This search seeks the biaxial strain in the (001) plane at which the minimum direct gap of GaAl3N4 (Pm-3m) equals 1.85 eV within 0.02 eV, computed with PBEsol in VASP. Calculations are available only at 0, +0.75, +1.5 and +2.25 %.

A first calculation at 0 % yields 1.96 eV.

The first run, at an extreme setting, gave a value too high, so only settings on one side remain. +0.75 % is next and gives 1.85 eV. This is within tolerance, and the search ends.